Finding the shear strain between [001] and [110] that sets the minimum direct gap of Si (diamond)

At which shear strain between [001] and [110] does the minimum direct gap of Si (diamond) reach 3.79 eV, within 0.03 eV? Calculations with PBEsol0 in PySCF answer this. Before these calculations, the structures had been relaxed with PBEsol. Only the values 0, +1.5, +3 and +4.5 % can be sampled in the calculations.

The first run, at 0 %, gives 3.98 eV. Run one used the outermost setting, and the value came out too high. The remaining settings are all on one side. The search moved to +1.5 %. This run gave 3.80 eV. This value is close enough to the target. The search is complete after two runs.